**Candidates among crystals that contain sulfur for a chosen minimum direct gap**

The search covers 12 crystals that contain sulfur, and ends when a candidate with a minimum direct gap of 1.22 eV, within 0.10 eV, is found. Each HISS calculation is done in the unnamed code.

Earlier calculations give the following volume per atom for the candidates:

| candidate | volume per atom (Å³) |
|---|---|
| ZnS (R3m) | 19.6 |
| Cu2ZnSnS4 (I-4) | 20.0 |
| Al2Cu2SeS3 (C2) | 19.3 |
| Ga2TeSeS (Cc) | 27.3 |
| ZnS (zinc blende) | 19.6 |
| Sn2Pb3S5 (R-3m) | 25.6 |
| MgAg2SnTe3S (Cc) | 30.8 |
| SnPb3S4 (C2/m) | 25.9 |
| AlCuS2 (I-42d) | 18.5 |
| Al2Ag2SeS3 (C2) | 22.0 |
| ZnS (P3m1) | 19.6 |
| CdAg2SnTe3S (Cc) | 31.2 |

For crystals that contain sulfur, previous results suggest that the minimum direct gap is mostly smaller when the volume per atom is larger, and the candidates are chosen with this in mind.

The first candidate is Cu2ZnSnS4, with a minimum direct gap of 2.10 eV. This is too high, so a crystal with a larger volume per atom is tried next: Al2Ag2SeS3, whose volume per atom is 22.0 Å³. It gives 3.52 eV. Against expectation, the value for Al2Ag2SeS3 is further from the target, so the volume per atom is only part of the picture. As the result is too high, the search moves to a larger volume per atom, choosing MgAg2SnTe3S (30.8 Å³). This gives 1.23 eV. The search is complete after three runs, as this is the crystal sought.